Finding the biaxial strain in the (11-20) plane at which CaZnO2 (P3m1) reaches a target electronic permittivity

Finding the biaxial strain in the (11-20) plane at which the electronic permittivity of CaZnO2 (P3m1) is 4.30, within 0.01, took several LDA calculations in the unnamed plane-wave code, which I describe below. I should add that I can only run the calculations at -4.5, -3, -1.5 and 0 % and at nothing in between.

The first setting was 0 %, with a result of 4.19. Because the run at the end of the range already gave too low a value, the remaining candidates all lay on one side of it. Of those, −3 % was next, and it gave 4.25. Drawing a straight line through the last two results puts the target at roughly −5.5 %. The closest setting I could use was −4.5 %, and there the result was 4.30. Since this lies within the tolerance, the search was complete after three runs.

The runs I mentioned are gathered in the following table, in the same order as I ran them.

| strain (%) | electronic relative permittivity |
|---|---|
| 0 | 4.19 |
| −3 | 4.25 |
| −4.5 | 4.30 |